Calculations with PBE in VASP 6.6.1 are used to find the pressure at which the change in volume per atom of CoNiRuSi6 (P3m1) equals -7.572 % to within 0.300 %. Calculations are restricted to the settings 5, 10, 15 and 20 GPa.

At 20 GPa, the first calculation yields -9.380 %. With 15 GPa, the next run gives -7.507 %. This follows from the first run, which used the outermost setting and returned a value that was too low, so only one side of the range was left to search.

This is within tolerance of the target, and the search ends. Interpolation gives approximately 15.17 GPa for an exact value of -7.572 %.